**K2Ag4S3 (C2/m): finding the share of K replaced by Na for a given mean nearest-neighbour distance**

Task: determine the share of K replaced by Na for which the mean nearest-neighbour distance of K2Ag4S3 (C2/m) equals 2.6359 Å to within 0.0050 Å, using PET-OMAD-S calculations in UPET. Restrict the search to 0, 25, 50, 75 and 100 %, since these are the only settings at which runs can be carried out.

Run 1 at 25 %: 2.6237 Å. The result is too low. To find the direction a second run is needed: at 75 % it gives 2.5908 Å. A straight line through the last two runs reaches the target at about 6 %. The nearest available setting is 0 %, which gives 2.6467 Å. Neither 0 % nor 25 % gives a result within the tolerance, although the target of 2.6359 Å lies between them and no setting exists in between. The closest result is that of 0 %, namely 2.6467 Å. A straight line through the two results meets the target at about 12 %.